The goal is the strain along [1-100] under uniaxial stress that brings the volume per atom of AlGaAsN (P3m1) to 17.17 Å³, within 0.02 Å³. We calculate with rev-vdW-DF2 in CP2K 2026.2. For this question, the data set offers runs at 0, +1.5, +3 and +4.5 % and nowhere else.

The search begins at 0 %, which gives 17.11 Å³.

The current value is too low, and stretching a crystal usually gives it more volume. The search therefore continues with +1.5 %, where it finds 17.21 Å³.

No setting meets the target. The results at 0 % and +1.5 %, two neighbouring settings, bracket 17.17 Å³, but neither lies within the tolerance. The closest is +1.5 %, with 17.21 Å³, and a straight line between the two results reaches the target at about +0.9 %.